# Screening of crystals of space group I4mm for a target volume per atom

For 9 crystals of space group I4mm, the volume per atom is computed one by one with PBE+D3(BJ) using the unnamed code, until a value of 21.40 Å³ within 0.40 Å³ is found.

The following table gives the mean atomic mass, already known, for every candidate.

```
candidate	mean atomic mass (u)
HgPtSb3	152
CdPtSb3	135
GaCuO2	41
LiPtSb3	113
SnPb3O4	101
ZnPtSb3	125
ZnPb3O4	94
ZnCu3O4	40
ZnSn3O4	61
```

Earlier results for crystals of space group I4mm show that a higher mean atomic mass mostly goes with a larger volume per atom. This is used to guide the choice of candidates.

1. The first candidate is SnPb3O4, and its volume per atom comes out as 19.58 Å³.
2. Too low a value calls for a higher mean atomic mass, and ZnPtSb3, with 125 u, is calculated next, yielding 21.35 Å³.

The target, 21.40 Å³, is met by this crystal, which is therefore the one sought.